## Which of the crystals of three elements has the desired mean nearest-neighbour distance?

Here, 10 crystals of three elements are candidates for a mean nearest-neighbour distance of 2.717 Å, with a tolerance of 0.040 Å. Their mean nearest-neighbour distances are calculated singly with PBEsol, run in the unnamed plane-wave code, until one fits.

The candidates are listed below together with their mean atomic mass, which is known beforehand.

```
candidate  structure  mean atomic mass (u)
TaNbAg2       P4/mmm                 122.4
ZrTiN         Pmn2_1                  51.0
LaAu2B2       I4/mmm                 110.9
GaBP2           Ima2                  35.6
YPO4        I4_1/amd                  30.6
Ti2IrSi2      P4/mbm                  68.8
MnCrAs2         Pnnm                  64.2
RuOsP4        P2_1/c                  69.2
NbSi2C3         P3m1                  30.9
HfSiO4          P2/c                  45.1
```

Earlier results for crystals of three elements show that those with a higher mean atomic mass mostly also have a larger mean nearest-neighbour distance, and this guides the choice among the candidates. The first calculation, for HfSiO4, yields 1.817 Å. Too low, then. Moving to a higher mean atomic mass leads to TaNbAg2 (122.4 u), for which the calculation returns 2.770 Å. A linear estimate from the last two results gives a mean atomic mass of about 118.1 u. LaAu2B2 is nearest among those left. Its mean atomic mass is 110.9 u, and it gives 2.274 Å. The search ends without a candidate to propose. Its guiding rule and the values computed so far narrow the mean atomic mass of the desired crystal to the range from 110.9 u to 122.4 u, and no candidate left untried falls inside it. Of the crystals examined, TaNbAg2 came closest, at 2.770 Å.